Locating the pressure at which Al (P6_3/mmc) attains a given lattice parameter a

At which pressure does the lattice parameter a of Al (P6_3/mmc) come to 2.8098 Å, within 0.0020 Å? This was determined from rSCAN calculations performed in GPAW 26.7.0. Runs are available at 0, 1.5, 3 and 6 GPa and at no other settings.

The search started at 0 GPa, where the value obtained was 2.8222 Å.

It is known that pressure usually shortens the lattice parameters. With the current value too high, the search moved to 1.5 GPa, where the result was 2.8087 Å. With this value inside the tolerance, the search was concluded.